Which of 12 crystals that contain aluminium has an effective electron mass of 0.56 mₑ, within 0.08 mₑ? We calculate the effective electron mass with SCAN in VASP, one candidate after another. For the structures, we rely on a prior relaxation with r2SCAN.

Previous calculations already determine the band gap for every candidate, which the table summarises.

```
candidate	band gap (eV)
AlGaCu2Te2Se2 (C2)	0.723
Al4CdAs4Te (R3m)	0.996
Al5B2As7 (R3m)	0.683
LaYAl2O6 (P4/mmm)	3.685
Al2Ga3In2BP8 (Pm)	1.064
Al4CdAs4Se (R3m)	1.883
Y2Sc2AlN5 (C2/m)	0.695
HfAlGaMoO8 (Cm)	1.960
AlInAg2W4O16 (P2)	2.276
Al2HgS4 (I-4)	2.396
AlIn3Cu4O8 (P2/m)	0.846
AlGa2In3P6 (Cm)	1.312
```

The choice follows a trend from earlier results for crystals that contain aluminium: where the band gap is larger, the effective electron mass is mostly larger as well.

1. The first candidate is AlGaCu2Te2Se2, and its effective electron mass comes out as 0.10 mₑ.
2. Since the result is too low, the next candidate has a larger band gap. We choose AlGa2In3P6 (1.312 eV) and obtain 0.13 mₑ.
3. The value falls short of the target, so we move to Al4CdAs4Se, whose band gap of 1.883 eV is larger. It gives 0.34 mₑ.
4. From a linear estimate through the last two results, the target lies at a band gap of about 2.481 eV. The closest remaining crystal, Al2HgS4 (2.396 eV), gives 0.28 mₑ.
5. The rule of thumb fails for Al2HgS4, whose result moves away from the target. Other factors besides the band gap play a part. To bring the result up, we take a crystal with a larger band gap, namely LaYAl2O6 at 3.685 eV. Its result is 0.51 mₑ.

This crystal meets the target of 0.56 mₑ, and the search stops.